We want to know the pressure at which Co4Si3Ge (R3) has a volume per atom of 10.830 Å³, to within 0.020 Å³. The runs below were done with r2SCAN in GPAW. Keep in mind that runs exist for 0, 3, 6 and 12 GPa only.

We start at 0 GPa, which gives 10.962 Å³. At this point the result is too high. It is known that pressure lowers the volume per atom. The search therefore continues with 3 GPa, and the value becomes 10.826 Å³.

The result lies within the tolerance, and no further runs are needed. For an exact value of 10.830 Å³, interpolation between the runs gives about 2.91 GPa.